Adjusting biaxial strain in its plane to set the band gap of GeSnBi4Te8 (single layer)

This search determines the biaxial strain in its plane that brings the band gap of GeSnBi4Te8 (single layer) to 0.525 eV, within 0.010 eV. Calculations use PBE and are performed in VASP 6.6.1. Structures used in these calculations had been relaxed with r2SCAN. Runs are available only at the following settings: 0, +1.2, +2.4 and +3.6 %.

The initial calculation at 0 % yields 0.664 eV.

First run: boundary setting, value too high. Consequently only one direction is open. The next run, with +1.2 %, returns 0.591 eV.

From a linear estimate the target lies at about +2.3 %. At +2.4 %, the nearest available setting, the value is 0.522 eV.

The tolerance is met. No further runs are made.